**GaInSb2 (P3m1): finding the biaxial strain in the (0001) plane that gives the wanted mean nearest-neighbour distance**

This report tracks a search: we vary the biaxial strain in the (0001) plane for GaInSb2 (P3m1) until its mean nearest-neighbour distance reaches 2.6932 Å within 0.0020 Å, calculating with LDA in VASP. At present the workflow accepts just the settings -2, -1, 0, +1 and +2 %.

At −2 %, the first calculation yields 2.6530 Å. The current value is too low, and stretching a crystal usually moves its atoms apart. The next run therefore uses 0 % and returns 2.6733 Å. The last two runs define a straight line that meets the target at roughly +2.0 %. We take +2 %, the nearest available setting, and obtain 2.6941 Å. This falls within the tolerance, which completes the search in three runs.